Our task is to find the biaxial strain in the (001) plane for which the in-plane stress of Li3Sb (Fm-3m) comes to 0.680 GPa, allowing a deviation of 0.070 GPa. The calculations are done with r2SCAN in GPAW. Only a fixed set of settings is available for the runs, namely -1.6, -0.8, +0.8 and +1.6 %.

The first run, at −1.6 %, gives −0.782 GPa. The result so far is too low. Since more stretching needs more tensile stress, the next setting should lie on the side that corrects this, so we ran −0.8 %, which gave −0.381 GPa. The last two runs define a straight line, and it meets the target at about +1.32 %. Since +1.6 % is the nearest setting we can use, we run there and find 0.704 GPa. The value is within the tolerance, which completes the search after three runs.